**Searching crystals that contain hafnium for a target band gap**

The aim is to identify one of 11 crystals that contain hafnium with a band gap of 3.47 eV, accurate to 0.09 eV, and PBE calculations in GPAW are carried out candidate by candidate. Before these calculations, all structures were relaxed using PBEsol.

The following table records the mean atomic mass, already known for every candidate.

| candidate | structure | mean atomic mass (u) |
|---|---|---|
| Rb2Hf2Au2PN3 | Fmm2 | 99.49 |
| Hf2NiPtSn2 | R3m | 141.36 |
| HfSiSnO6 | P2 | 46.81 |
| Zr3HfSe8 | P1 | 90.33 |
| Zr2HfNbS8 | Pmm2 | 59.19 |
| HfGe3Pb5C3 | P3m1 | 122.37 |
| HfSiC2 | Cm | 57.65 |
| ZrHf3SiCN2 | Pm | 86.85 |
| KHf2SbO6 | I-42m | 61.38 |
| Cs2HfS3 | P2_1/m | 90.08 |
| HfZnCdSnO6 | R3 | 57.10 |

Since earlier results for crystals that contain hafnium show that those with a higher mean atomic mass mostly have a smaller band gap, the mean atomic mass of each candidate offered a guide to where its band gap would lie.

Calculated first, Hf2NiPtSn2 has a band gap of 0.58 eV. The value lies below the target, which points to a candidate whose mean atomic mass is lower. For KHf2SbO6, with 61.38 u, the result is 1.91 eV. Too low a result leads next to HfSiSnO6, whose mean atomic mass of 46.81 u is lower, and the calculation gives 3.47 eV. As this result meets the target within the tolerance, this crystal is the one being looked for, and the search was complete after three runs.